## Crystals of three elements: screening by maximum zone-centre phonon frequency without LO shift

Target: a maximum zone-centre phonon frequency without LO shift of 334.30 cm⁻¹ ± 20.00 cm⁻¹, sought among 11 crystals of three elements. Each candidate is a separate LDA calculation in VASP.

The table below lists the mean nearest-neighbour distance of each candidate, taken from earlier calculations.

<table>
<tr><th>candidate</th><th>structure</th><th>mean nearest-neighbour distance (Å)</th></tr>
<tr><td>Mg3ZnO4</td><td>P4/mmm</td><td>2.08</td></tr>
<tr><td>HfPtGe</td><td>half-Heusler</td><td>2.63</td></tr>
<tr><td>GaAlN2</td><td>P-6m2</td><td>1.90</td></tr>
<tr><td>TiTaCo6</td><td>P4/mmm</td><td>2.47</td></tr>
<tr><td>CaClF</td><td>P4/nmm</td><td>2.49</td></tr>
<tr><td>SrPd2As2</td><td>I4/mmm</td><td>2.67</td></tr>
<tr><td>TiSnO3</td><td>cubic perovskite</td><td>2.10</td></tr>
<tr><td>InAuO</td><td>P4/mmm</td><td>2.32</td></tr>
<tr><td>Mg2AsBr</td><td>R3m</td><td>2.54</td></tr>
<tr><td>Ca2AsI</td><td>R-3m</td><td>2.96</td></tr>
<tr><td>Ga4AsP3</td><td>Pmm2</td><td>2.35</td></tr>
</table>

Among crystals of three elements, a larger mean nearest-neighbour distance has mostly gone with a lower maximum zone-centre phonon frequency without LO shift in earlier results. The search used this as a guide.

First candidate: CaClF, 357.51 cm⁻¹.

With the result too high, the next choice is Mg2AsBr, which has a larger mean nearest-neighbour distance (2.54 Å). The calculation gives 338.92 cm⁻¹.

This crystal meets the target within the tolerance, and the search finished after two runs.